My goal was a lattice parameter a of 5.73 Å for ZnTe (zinc blende), within 0.02 Å, by adjusting the share of Zn replaced by Be. I did the calculations in GPAW 26.7.0 at the PBEsol level. The settings available to me are 0, 25, 50, 75 and 100 %, and nothing in between.

My first run, at 50 %, gave 5.84 Å. The value was above the target. Since a single run doesn't show the direction, I made a second one at 0 %, which gave 6.05 Å. From a linear estimate based on the last two results, the target should lie near 76 %. I ran the closest available setting, 75 %, and got 5.73 Å. Close enough to the target, so I stopped here.